A minimum direct gap of 3.7 eV, within 0.2 eV, is the target for a search among 12 crystals of four elements. Each candidate is calculated in turn with GLLB-SC in GPAW 26.7.0. Before these calculations, the structures were relaxed with LDA. For every candidate, the mean atomic mass is available in advance, as listed here.

```
candidate,mean atomic mass (u)
SrTiSeO2 (Pmm2),49
Ba2TiSnO6 (P4/mmm),54
Mg2TiGeO6 (R3),27
Y2BrNF2 (P-6m2),52
Mg3Cd4HgS8 (Pm),61
BaCaTi2O6 (Fm-3m),37
Sr3MgPtO6 (R-3c),53
ScInCu2O4 (C2/m),44
Ta2VSbO10 (Pm),50
Ge3TeSeS (P3m1),76
SrLi2GeS4 (I-42m),38
Pb4Te2SeS (C2/m),149
```

Among crystals of four elements, a higher mean atomic mass has mostly gone with a smaller minimum direct gap in earlier results. The choice of candidate is guided by this.

Calculation of the first candidate, Ge3TeSeS, yields 0.5 eV. A lower mean atomic mass is sought because the last value is too low. The candidate BaCaTi2O6 (37 u) is taken and gives 4.0 eV. From a straight line through the two most recent points, a mean atomic mass of about 40 u is expected to meet the target. Among those left, SrLi2GeS4 (38 u) is nearest, and its result is 3.7 eV. With 3.7 eV, SrLi2GeS4 meets the target of 3.7 eV after three runs.